### Screening crystals of three elements by their volume per atom

Suppose we want a crystal with a volume per atom of 21.21 Å³, give or take 0.90 Å³, among 12 crystals of three elements. We calculate the volume per atom of the candidates one by one with PBEsol, using VASP. The mean atomic mass is already known for every candidate and is listed in the table below.

| candidate | mean atomic mass (u) |
|---|---|
| VTlF8 (Amm2) | 41 |
| Si3GeO8 (C2/m) | 24 |
| BaMgAl3 (I-4m2) | 49 |
| Sr2CaTe3 (P-3m1) | 100 |
| LiCoTe2 (R-3m) | 80 |
| V2RuMo (Heusler) | 75 |
| ZrCdO3 (R32) | 50 |
| Cd2PbTe3 (Imm2) | 136 |
| Ni2Pt12Ru (I4/m) | 171 |
| Ba3GeO4 (Pm-3m) | 69 |
| ZnHgP (half-Heusler) | 99 |
| In5As2P3 (C2) | 82 |

Our choice was guided by earlier results for crystals of three elements, which show that those with a higher mean atomic mass mostly also have a larger volume per atom.

Our first choice is V2RuMo, with a calculated volume per atom of 13.52 Å³.

Since we are below the target, we look for a higher mean atomic mass. For Sr2CaTe3 it is 100 u, and the result is 34.49 Å³.

From a linear estimate based on the last two results, a mean atomic mass of about 84 u should reach the target. The best match left is In5As2P3, at 82 u, which gives 26.48 Å³.

We need to bring the value down, so the next crystal should have a lower mean atomic mass. We pick LiCoTe2 (80 u) and get 20.59 Å³.

So this is the crystal that was sought, and the search ends at this point.